The task is to find the biaxial strain in the (10-10) plane at which the maximum zone-centre phonon frequency without LO shift of AlAs (wurtzite) reaches 364 cm⁻¹, within 1 cm⁻¹, using PBEsol calculations in Quantum ESPRESSO. Only the settings -3, -2, -1 and 0 % were available for the runs.

With the setting at 0 %, the first result is 357 cm⁻¹. With the first setting already at the limit of the range and its result too low, every remaining candidate lies on one side. Next in line is -2 %, with a result of 372 cm⁻¹.

Linear estimation from the last two runs gives about -0.9 %. At -1 %, the closest setting available, the result is 364 cm⁻¹. Here the target of 364 cm⁻¹ is met within the tolerance, after three runs in total.